**Selecting among crystals of space group Fd-3m by band gap**

The runs below search 9 crystals of space group Fd-3m for one with a band gap of 0.6 eV, within 0.1 eV. Candidates are taken in turn, and each is calculated with SCAN in VASP.

Earlier calculations supply the mean nearest-neighbour distance of the candidates, and the table below gathers these values.

| candidate | mean nearest-neighbour distance (Å) |
|---|---|
| Pr2V2O7 | 2.0290 |
| AlAu | 2.7695 |
| Hf3N4 | 2.0968 |
| LiAl | 2.7370 |
| Ge3N4 | 1.9235 |
| Zr3N4 | 2.1336 |
| SnS2 | 2.5736 |
| Sn3N4 | 2.1220 |
| SnSe2 | 2.7175 |

In earlier results for crystals of space group Fd-3m, a smaller band gap mostly appears together with a larger mean nearest-neighbour distance, and the search used this relation to decide which candidates to calculate.

Calculating AlAu first yields a band gap of 0.0 eV.

To bring the value up, the search turns to SnS2, which has a smaller mean nearest-neighbour distance of 2.5736 Å. Its result is 1.5 eV.

A straight line through the last two results puts the target at a mean nearest-neighbour distance of about 2.6911 Å. Of the candidates left, SnSe2 comes closest, with 2.7175 Å, and gives 0.6 eV.

This crystal is therefore the one the search was looking for, found after three runs.